Finding the strain along [100] under uniaxial stress that gives CsSnIBrCl (P4/mmm) a chosen mean nearest-neighbour distance

Using VASP 6.6.1 with PBE, we search for the strain along [100] under uniaxial stress at which the mean nearest-neighbour distance of CsSnIBrCl (P4/mmm) equals 3.1651 Å within 0.0006 Å. The set of available settings is limited to -2.4, -1.2, 0, +1.2 and +2.4 %.

A first run at +2.4 % yields 3.1662 Å. The current value is too high, and stretching a crystal usually moves its atoms apart. This points towards 0 %, where the result is 3.1603 Å.

The target lies between the results at 0 % and +2.4 %, so the next run is at +1.2 %, between the two. It gives 3.1630 Å. The target of 3.1651 Å lies between the results for +1.2 % and +2.4 %, which are neighbouring settings, but neither result falls within the tolerance. The closer of the two is +2.4 %, with 3.1662 Å. A straight line between the two results would reach the target at about +2.0 %.